Searching among crystals that contain tungsten for a prescribed density

The task is to find one of 9 crystals that contain tungsten whose density is 9.5 g/cm³, within 0.3 g/cm³. The density is obtained from calculations with PET-OMat-S in UPET, made for a single candidate at a time. The table below lists the mean atomic mass, already known, for each of the candidates.

```
candidate,structure,mean atomic mass (u)
TaW3Mo,Fmm2,166
Al10CoW,R-3,43
NbWMo2,P2/m,117
Ti2NiW,P4/mmm,85
Al10WMo,P321,46
SrNiWPbO6,F-43m,63
ZrWC2,P4/mmm,75
PtWSi,half-Heusler,136
Ni4W,I4/m,84
```

Previous calculations on crystals that contain tungsten indicate that the density is mostly higher where the mean atomic mass is higher. This relation, limited to crystals that contain tungsten, is used to choose the next candidate.

Taking Al10WMo as the first candidate, we obtain a density of 4.9 g/cm³.

This is too low, so a crystal with a higher mean atomic mass comes next: Ti2NiW, whose mean atomic mass is 85 u. It gives 9.4 g/cm³.

This meets the target 9.5 g/cm³ within the tolerance, and the search among the crystals concludes after two runs.